Here it is shown how one of 9 crystals of three elements can be found with an elastic constant C12 within 2.0 GPa of 12.6 GPa. Each calculation is made with rev-vdW-DF2 in VASP 6.6.1 and covers a single candidate. Earlier calculations have provided the mean nearest-neighbour distance of all candidates. They are collected in the following table.

```
candidate	structure	mean nearest-neighbour distance (Å)
Al2TeSe	R3m	2.57
WSeS	P3m1	2.47
WMoSe4	P-6m2	2.54
NiH2O2	P-3m1	1.20
CaH2O2	P-3m1	1.25
MgGa2Se4	R-3m	2.43
FeH2O2	P-3m1	1.21
BSbN2	P-3m1	1.84
TiPbBr6	P312	2.59
```

In earlier results for crystals of three elements, crystals with a larger mean nearest-neighbour distance mostly showed a lower elastic constant C12. Candidates are therefore picked with this trend in mind.

The search is started with WMoSe4. Its elastic constant C12 comes out as 39.9 GPa. A larger mean nearest-neighbour distance should bring the value down, so TiPbBr6 is chosen, with 2.59 Å. Its result is 12.6 GPa. The target, 12.6 GPa, is met within the tolerance, so the search ends with this crystal after two runs.